# Tuning the band gap of Si7SnC8 (P3m1) by adjusting the shear strain between [11-20] and [0001]

The question is simple: for which shear strain between [11-20] and [0001] does the band gap of Si7SnC8 (P3m1) come to 0.905 eV, within a margin of 0.020 eV? Calculations with PBE in VASP 6.6.1 supply the answer. The calculations can only be run at a fixed set of settings, however: 0, +2.25, +4.5 and +6.75 %.

Starting at +2.25 %, we obtain 0.809 eV.

So far the value is too low, and with a single run there is no telling which direction helps. At 0 %, the second run gives 0.893 eV.

Close enough to the target of 0.905 eV, that result ends the search.